### Mean nearest-neighbour distance among crystals that contain platinum

Our aim was to find a candidate among 12 crystals that contain platinum with a mean nearest-neighbour distance within 0.0100 Å of 2.7432 Å. The calculations were done one crystal at a time in SIESTA with LDA. The known mean atomic mass values of the candidates are these:

```json
[
  {"candidate": "Pt3ReSe7S (P3m1)", "mean atomic mass (u)": 113.03},
  {"candidate": "SrPt2 (cubic Laves)", "mean atomic mass (u)": 159.26},
  {"candidate": "AgPt (WC type)", "mean atomic mass (u)": 151.48},
  {"candidate": "Ag3Pt (Cu3Au type)", "mean atomic mass (u)": 129.67},
  {"candidate": "LiAlPtSn (F-43m)", "mean atomic mass (u)": 86.93},
  {"candidate": "HfPtSe3S (Pm)", "mean atomic mass (u)": 107.09},
  {"candidate": "CoNiPt2 (Cmmm)", "mean atomic mass (u)": 126.95},
  {"candidate": "PtMoTe4 (P-6m2)", "mean atomic mass (u)": 133.57},
  {"candidate": "Al3NiPt (P3m1)", "mean atomic mass (u)": 66.94},
  {"candidate": "Pt3TeSe4S (Cm)", "mean atomic mass (u)": 117.86},
  {"candidate": "AgPt2IrMo4 (Pmm2)", "mean atomic mass (u)": 134.26},
  {"candidate": "PtRu3Si3Ge (Pm)", "mean atomic mass (u)": 81.90}
]
```

For crystals that contain platinum, a higher mean atomic mass usually goes along with a larger mean nearest-neighbour distance, based on earlier results. This helped us choose the next candidate.

First we calculated Pt3TeSe4S: 2.4903 Å. Since this is too low, the next candidate should have a higher mean atomic mass. We chose SrPt2 (159.26 u) and got 2.8766 Å. A straight line through the last two results puts the target at a mean atomic mass of about 144.96 u. Of the candidates left, AgPt comes nearest (151.48 u), and it gives 2.7403 Å. Since this is within the tolerance of the target, we can stop here.